Search for an ionisation energy target among single layers

Which of the 11 single layers has an ionisation energy of 5.18 eV, to within 0.09 eV? Calculations with PW91 in Quantum ESPRESSO 7.5 answer this, taking one candidate at a time. The band gap of each candidate is known from earlier calculations and is listed below.

| candidate | band gap (eV) |
|---|---|
| SnS2 | 1.5 |
| AgBiCl4 | 1.8 |
| InS | 1.6 |
| PbSb2Te4 | 0.8 |
| KBiCl4 | 2.7 |
| InTe | 1.3 |
| WMoS4 | 1.7 |
| InSe | 1.4 |
| NaBiCl4 | 2.8 |
| CaHgCl4 | 2.6 |
| MgI2 | 3.7 |

Rule from earlier results, limited to single layers: a larger band gap mostly goes with a higher ionisation energy. This rule guides the choice.

Run 1: AgBiCl4, 6.48 eV. The result exceeds the target. The next candidate has a smaller band gap: PbSb2Te4 (0.8 eV), giving 5.20 eV. This is the crystal sought. The search is complete after two runs.